Search for the biaxial strain in the (11-20) plane at which ZnS (wurtzite) reaches a given minimum direct gap

For ZnS (wurtzite), the biaxial strain in the (11-20) plane is varied until the minimum direct gap comes to 2.121 eV within 0.006 eV. Runs use VASP with PBE. Only the settings -3.6, -2.4, -1.2 and 0 % are available for runs.

The first run, at -2.4 %, gives 2.160 eV. The value is too high. With only one run the direction is unknown, so the next run probes 0 % and gives 2.078 eV. From a straight line through the last two results, the target lies near -1.3 %. At -1.2 %, the closest available setting, the result is 2.123 eV. That is close enough to 2.121 eV, and no further runs are made.